## Screening crystals that contain sulfur for a chosen minimum direct gap

Among 11 crystals that contain sulfur, I want the one whose minimum direct gap comes to 0.52 eV within 0.10 eV. The minimum direct gap is calculated with PBE+D4 in VASP 6.6.1, candidate by candidate. Structure relaxation was done earlier, with PBEsol. The candidates with their known mean atomic mass:

| candidate | mean atomic mass (u) |
|---|---|
| Zn3CdSO3 (Pm) | 49 |
| CaSO4 (F-43m) | 23 |
| MgCd3S4 (Cmmm) | 61 |
| Na6HS2Cl (C2) | 24 |
| CsNa3S2 (C2/m) | 44 |
| Cu6HS2Cl (C2) | 48 |
| MgZn3S4 (Pm) | 44 |
| CsAg3S2 (C2/m) | 87 |
| CsCu3S2 (C2/m) | 65 |
| InS (Pnnm) | 73 |
| ZnS (wurtzite) | 49 |

My choice follows earlier results for crystals that contain sulfur, in which a higher mean atomic mass mostly came with a smaller minimum direct gap.

First candidate: CsCu3S2. Its minimum direct gap comes out as 0.74 eV. Above target, so I go to InS, with a higher mean atomic mass of 73 u, and get 1.59 eV. InS does not follow the guide: its result is further off. So mean atomic mass is not the only thing that matters, and I continue. Since the value is too high, I pick CsAg3S2, whose mean atomic mass is higher at 87 u. Result: 0.49 eV. This is the crystal sought. Search finished after three runs.